Objective: identify which of 11 crystals of four elements has an effective electron mass of 0.50 mₑ, within 0.02 mₑ. The effective electron mass is calculated with PBE in GPAW, one candidate at a time. Before these calculations, all structures had been relaxed with PBEsol.

Known band gaps of the candidates, from earlier calculations, are as follows.

```
candidate    structure  band gap (eV)
Cd3SnTeSe3        P3m1           0.60
ScInCu2O4         P2/m           1.37
K3TaNb2O9           Cm           2.05
Ga4In2As3P3         P1           0.69
CsNaPb2I6       P4/mmm           1.23
MgZnPbS3          P3m1           0.69
YAlIn2N4            Pm           0.76
ZnCdSiO4          Imma           1.59
Zn3Cd3Se5S        P3m1           0.68
Sc3Ga2InN6        P2/m           1.21
LaYAl2O6           R32           4.59
```

Among crystals of four elements, band gap and effective electron mass mostly rise together in earlier results: a larger band gap goes with a larger effective electron mass. The search uses this.

First run: LaYAl2O6, giving 1.31 mₑ.

To bring the value down, a crystal with a smaller band gap is taken: K3TaNb2O9, at 2.05 eV. Its result is 0.50 mₑ.

The target of 0.50 mₑ is met by this crystal, and the search stops here.